Using PBEsol in GPAW 26.7.0, we calculate the ionisation energy of 12 films with (010) faces one at a time until one reaches 5.8 eV, within 0.1 eV. All structures here are relaxed beforehand with r2SCAN.

From earlier calculations, each candidate has the following band gap:

| candidate | crystal structure | film | band gap (eV) |
|---|---|---|---|
| PbSO3(010) | P2_1/m | 5.3 Å | 3.3 |
| Al2GaAsP2(010) | Imm2 | 5.9 Å | 0.4 |
| MgCd2Te2Se(010) | Cm | 11.2 Å | 1.6 |
| BeCd4Te3Se2(010) | Cm | 6.5 Å | 1.7 |
| Pb3Se2S(010) | Immm | 6.0 Å | 1.4 |
| SiGe(010) | Ama2 | 11.1 Å, H-capped | 1.0 |
| Si2GeN4(010) | P2_1/m | 4.4 Å | 0.7 |
| PbSnS2(010) | Amm2 | 6.2 Å | 0.8 |
| AlIn2Sb3(010) | Imm2 | 6.8 Å | 0.3 |
| ZrHfTi2O8(010) | Imm2 | 10.1 Å | 1.8 |
| Si5Sn(010) | Imm2 | 11.9 Å, H-capped | 0.6 |
| Si2N2O(010) | Cmc2_1 | 5.5 Å | 2.9 |

For films with (010) faces, earlier results link a larger band gap to a higher ionisation energy in most cases. We let this steer the search. We start with Si5Sn(010), whose ionisation energy comes out at 4.2 eV. Too low. A larger band gap should help, so we try Si2N2O(010) (2.9 eV) and get 6.1 eV. Too high. A smaller band gap should help, so we try ZrHfTi2O8(010) (1.8 eV) and get 7.1 eV. The value for ZrHfTi2O8(010) departs from the target, against expectation. We keep in mind that the band gap is only a guide, and go on. We need a lower value, so we choose Si2GeN4(010), with a smaller band gap of 0.7 eV. Its result is 5.8 eV. This is the crystal we are looking for, so the search stops here.